Runs with rev-vdW-DF2 in VASP 6.6.1 were used to locate the biaxial strain in the (0001) plane at which the strain normal to the plane of GeSb4Te7 (P-3m1) equals 1.13 % to within 0.10 %. Runs are restricted to the following settings: -1, -0.5, +0.5 and +1 %.

At −0.5 %, the first calculation gives 0.54 %.

So far the value is too low. The next setting follows from the fact that a crystal that is stretched in a plane usually gets thinner across it, which points to −1 %. Its result is 1.10 %. That result is within the tolerance of the target, which ends the search.